### Finding the share of Zn replaced by Cd at which ZnS (P6_3mc) reaches a target density

Calculations with MACE-MPA-0 in MACE 0.3.16 were used to determine the share of Zn replaced by Cd at which ZnS (P6_3mc) attains a density of 4.399 g/cm³, within 0.030 g/cm³. Within this study, runs can be made at 0, 37.5, 62.5, 87.5 and 100 % and at no other setting.

Starting from 100 %, we obtain 4.558 g/cm³. 62.5 % was tried next, because the first run, made at the end of the range of settings, gave a value that was too high and left candidates on one side only. It gave 4.420 g/cm³. Since this result is within the tolerance, no further runs were needed. In total, the search took two runs.